We determine the biaxial strain in the (010) plane for which the volume per atom of ZnHg2Te3 (Imm2) equals 31.24 Å³ within 0.03 Å³, and we do so by running PET-OMAD-S+D3(BJ) calculations in UPET 0.3.1. Our runs are limited to the settings -0.75, 0, +0.75 and +1.5 %.

We begin with a run at +1.5 %, which gives 31.50 Å³. The current value is too high, and stretching a crystal usually gives it more volume. The next setting is therefore 0 %. It returns 31.02 Å³.

The last two runs suggest, by a straight line, that the target lies at about +0.69 %. We therefore run at +0.75 %, the closest available choice, and get 31.25 Å³. This meets the target of 31.24 Å³ within the tolerance, and the search finishes after three runs.